# Tuning of the minimum direct gap of Si4SnC5 (P3m1) by strain along [0001] under uniaxial stress

The strain along [0001] under uniaxial stress at which the minimum direct gap of Si4SnC5 (P3m1) reaches 3.465 eV within 0.020 eV is sought. It is determined by HSE06@PBE calculations with GPAW 26.7.0. The calculations were based on structures previously relaxed with PBEsol. Only -2, -1, 0, +1 and +2 % are supported as settings for new runs.

The first run, at 0 %, gives 3.540 eV. This is too high, and the direction is not yet known, so a second run is made at +2 %. It gives 3.305 eV. A straight line through the last two runs reaches the target at about +0.6 %. The nearest available setting is +1 %, which gives 3.478 eV. The search ends at +1 %, where 3.478 eV is obtained, meeting the target of 3.465 eV after three runs.